**Finding the strain along [11-20] under uniaxial stress that gives La (hcp) the wanted mean nearest-neighbour distance**

Here we search for the strain along [11-20] under uniaxial stress at which the mean nearest-neighbour distance of La (hcp) equals 3.5712 Å to within 0.0050 Å, using LDA in CP2K. We can only run the calculation at -2.4, -1.2, 0, +1.2 and +2.4 %.

At 0 %, the first run gives 3.6577 Å. So far the result is too high. We know that stretching a crystal usually moves its atoms apart, and that points the search toward −2.4 %. The run with −2.4 % gave 3.5699 Å. That is inside the tolerance for a target of 3.5712 Å, so we stop after two runs.